**Going through crystals of space group I-42m to match a formation energy**

We're looking through 11 crystals of space group I-42m for a formation energy of −2.903 eV/atom, with a tolerance of 0.100 eV/atom. The formation energy of each candidate is calculated with LDA in CP2K as we go.

The table below lists the mean nearest-neighbour distance of each candidate, known from earlier calculations.

| candidate | mean nearest-neighbour distance (Å) |
|---|---|
| CsAg2SbTe4 | 2.869 |
| LaSn2O6 | 2.064 |
| LaTi2O6 | 1.981 |
| AlIn3Se4 | 2.634 |
| RbAg2SbTe4 | 2.854 |
| ScTi2AgO6 | 2.008 |
| Al4AsP3 | 2.361 |
| Mg2AlAgSe4 | 2.453 |
| KAg2SbTe4 | 2.827 |
| Ag2HgSiTe4 | 2.618 |
| NaAg2SbTe4 | 2.769 |

Because earlier results for crystals of space group I-42m show a larger mean nearest-neighbour distance mostly paired with a higher formation energy, the mean nearest-neighbour distance guides which candidate to try.

Our first calculation is for LaTi2O6, which comes to −3.214 eV/atom.

This undershoots. The search turns to LaSn2O6, whose mean nearest-neighbour distance is larger at 2.064 Å. The result is −2.008 eV/atom.

If the change between the last two results were linear, the target would sit at a mean nearest-neighbour distance of about 2.002 Å. Among those left, ScTi2AgO6 is closest at 2.008 Å. It gives −2.901 eV/atom.

Here we have it: this crystal is the one we wanted.